### Finding the pressure that gives HC5SIO (P2_1/c) a chosen lattice parameter a

For HC5SIO (P2_1/c), we want to find the pressure at which the lattice parameter a comes to 3.7785 Å, within 0.0300 Å. We answer this with calculations using r2SCAN+D3(BJ) in the unnamed plane-wave code. It helps to know from the start that runs are possible only at 0, 1.5, 3, 4.5 and 6 GPa and at no setting in between.

The search starts at 0 GPa, where the result is 4.1678 Å. Let us use what we know from physics. The current value is too high, and pressure usually shortens the lattice parameters. That points us toward 3 GPa, and the calculation gives 3.7851 Å. The result at 3 GPa is 3.7851 Å, and this is close enough to 3.7785 Å. In total we needed two runs.